Selecting among crystals of two elements by maximum zone-centre phonon frequency without LO shift

Among 12 crystals of two elements, the task is to find one with a maximum zone-centre phonon frequency without LO shift of 168.3 cm⁻¹, within 20.0 cm⁻¹. The maximum zone-centre phonon frequency without LO shift is calculated with PET-OMat-S in UPET, one candidate at a time.

From earlier calculations, the volume per atom is already known for each candidate. The values are as follows.

| candidate | volume per atom (Å³) |
|---|---|
| NiAu3 (Cu3Au type) | 16.159 |
| Bi3N5 (Imm2) | 15.551 |
| WAs (I4_1md) | 16.517 |
| MgAl4 (R-3m) | 17.566 |
| NiAg3 (Pnnm) | 15.990 |
| LaSi2 (P4_132) | 22.174 |
| PdSn (NiAs type) | 20.720 |
| TiSn (NiAs type) | 22.232 |
| AuSn (NiAs type) | 23.863 |
| LaSb (rock salt) | 35.109 |
| MoB2 (P6/mmm) | 8.797 |
| Ge5Pb (C2/m) | 26.810 |

Since earlier results for crystals of two elements mostly pair a larger volume per atom with a lower maximum zone-centre phonon frequency without LO shift, the volume per atom of each candidate serves as a guide to its maximum zone-centre phonon frequency without LO shift.

Starting with WAs, the calculated maximum zone-centre phonon frequency without LO shift is 267.4 cm⁻¹.

This is too high, so the next candidate has a larger volume per atom: PdSn, whose volume per atom is 20.720 Å³. It gives 201.4 cm⁻¹.

From the last two results, a straight line reaches the target at a volume per atom of roughly 22.828 Å³. The remaining candidate closest to this is TiSn, at 22.232 Å³, and it gives 260.8 cm⁻¹.

For TiSn, the value moved away from the target rather than toward it. The volume per atom is therefore not all that counts, and the search goes on. Since the value is too high, the next choice is AuSn, with a larger volume per atom of 23.863 Å³. The result is 152.6 cm⁻¹.

With this result, the search for a crystal near 168.3 cm⁻¹ is complete.